Which of these 13 crystals that contain hafnium has a density of 9.37 g/cm³, within 0.30 g/cm³? We find out by running PBE in VASP 6.6.1 on one candidate at a time. We start with what we have, the mean atomic mass of every candidate:

```
candidate             structure  mean atomic mass (u)
ZrHfVO6                    P3m1                 46.29
LiHf2BiO6                P4/mmm                 66.89
Zr3Hf2Pb5O15                R3m                 76.27
ZrHf3Nb2N6                 P3m1                 74.71
HfTiSi2O8                    Pm                 34.21
HfTi2Ge3O9               P4/mmm                 42.41
Hf3SnO8                    Amm2                 65.18
Zr4HfO10                   R-3m                 46.89
CaHfPN                      R3m                 65.89
HfCo2RhIr3As4              Amm2                115.96
Hf2Ta3WC6                    Cm                 96.31
Sr3Zr2HfO9               P4/mmm                 51.19
BaHfS3         cubic perovskite                 82.40
```

For crystals that contain hafnium, earlier results tell us something useful: when the mean atomic mass is higher, the density is mostly higher too. So we let the mean atomic mass steer the search.

We start with ZrHf3Nb2N6, and its density comes out at 10.84 g/cm³. Since we're above the target, we try Hf3SnO8, with its lower mean atomic mass of 65.18 u. It gives 9.46 g/cm³. With 9.46 g/cm³, Hf3SnO8 meets the target of 9.37 g/cm³, and we stop.